Which of 12 crystals that contain titanium has an elastic constant C44 of 98.2 GPa, within 6.0 GPa? The elastic constant C44 is calculated with PET-MAD-S 1.6 in UPET 0.3.1, one candidate at a time. The table lists the formation energy of every candidate, taken from earlier calculations.

```
candidate,structure,formation energy (eV/atom)
Ti3Al2RuN2,P3m1,-0.956
TiNbSi2,P4/mmm,-0.384
Ti3NbN4,P4/mmm,-1.774
Hf2TiC2N,P3m1,-1.416
TiAl2Ag,P-6m2,-0.180
Ti2Al12WMo,I4/mmm,-0.363
Ti3Al11W2,P4mm,-0.307
TiZn2AuPd4,R-3m,-0.500
Ti3W2MoSi3,I4mm,-0.230
Ti2AlCu,P3m1,-0.059
Ti2W3CN4,P3m1,-0.918
ZrHf2TiN4,I-4m2,-1.931
```

Within crystals that contain titanium, earlier data link a higher formation energy with a lower elastic constant C44 in most cases. This guides the choice, and the rule is not applied beyond crystals that contain titanium.

Ti3Al11W2 comes first and gives 88.8 GPa.

This is too low, so a crystal with a lower formation energy is next: TiNbSi2, with -0.384 eV/atom. It gives 14.0 GPa.

The result for TiNbSi2 moved away from the target, against the rule of thumb, so the formation energy is not all that counts. The search continues. The next candidate, Ti3NbN4, has a lower formation energy of -1.774 eV/atom and gives 83.5 GPa.

Too low: the search moves to a lower formation energy, choosing ZrHf2TiN4 (-1.931 eV/atom). The result is 96.2 GPa.

This matches the target of 98.2 GPa within the tolerance, so the crystal is the one looked for.